YSc2In2N5 (Imm2): finding the biaxial strain in the (001) plane that gives the wanted minimum direct gap

The task: find the biaxial strain in the (001) plane at which YSc2In2N5 (Imm2) has a minimum direct gap of 1.400 eV, within 0.010 eV. We use PBEsol in VASP for each run. The calculations can be done at -0.8, 0, +0.8 and +1.6 %. No other settings are available.

We start at 0 %. The result is 1.220 eV. That is too low. One run does not tell us which way to go, so we try a second setting, -0.8 %. It gives 1.122 eV. A straight line through the last two points meets the target at roughly +1.47 %. So we try +1.6 % next. The result is 1.399 eV. That falls within the tolerance. We are done after three runs.